## TiO2 (I4_1/amd): setting the transverse strain by adjusting the strain along [001] under uniaxial stress

To find the strain along [001] under uniaxial stress at which TiO2 (I4_1/amd) has a transverse strain of -0.6 % (within 0.1 %), I did a series of LDA runs with VASP. We can run at -2, -1, +1 and +2 %, but not at anything in between or beyond those.

At -1 %, the starting point, the result was 0.3 %. So far the value had come out too high. As a crystal that is stretched in one direction usually shrinks across it, the sensible next step was +2 %, and that run gave -0.6 %. That falls within the tolerance, so no further runs were needed.